Which of 14 films with (010) faces that contain molybdenum has a surface energy of 3.19 J/m², within 0.07 J/m²? The surface energy is calculated for one candidate at a time with r2SCAN in VASP 6.6.1.

For each candidate, the mean nearest-neighbour distance is already known from earlier calculations:

| candidate | crystal structure | film | mean nearest-neighbour distance (Å) |
|---|---|---|---|
| Ta2WMo2(010) | Fmmm | 6.9 Å | 2.721 |
| MoAsP(010) | Cmc2_1 | 17.2 Å | 2.365 |
| TiMo(010) | Cmmm | 6.9 Å | 2.666 |
| Ti2Mo2CN(010) | Imm2 | 6.3 Å | 2.026 |
| TaWMo(010) | Amm2 | 6.8 Å | 2.725 |
| Ta2W2Mo(010) | Cm | 6.7 Å | 2.718 |
| Ti3MoN2(010) | Imm2 | 4.2 Å | 2.012 |
| W3MoSi8(010) | Cmmm | 11.7 Å | 2.544 |
| NbWMo(010) | Fmm2 | 9.0 Å | 2.719 |
| HfNb2MoC4(010) | C2/m | 6.3 Å | 2.085 |
| MoSiGe(010) | Fdd2 | 11.0 Å | 2.497 |
| Ta2WMoSi8(010) | Cmm2 | 4.0 Å | 2.483 |
| Mo2Si3Ge(010) | Amm2 | 9.1 Å | 2.544 |
| WMo2(010) | Fmmm | 4.4 Å | 2.574 |

The choice is guided by a trend seen in earlier results for films with (010) faces that contain molybdenum: those with a larger mean nearest-neighbour distance mostly show a higher surface energy. The calculation for TiMo(010), the first candidate, gives 2.35 J/m². Since the value is too low, the search turns to a larger mean nearest-neighbour distance, choosing Ta2WMo2(010) (2.721 Å). It gives 2.98 J/m². The value falls short of the target. Next is TaWMo(010), which has a larger mean nearest-neighbour distance (2.725 Å), and it gives 3.23 J/m². With this result the target is met, and the search among the crystals is complete.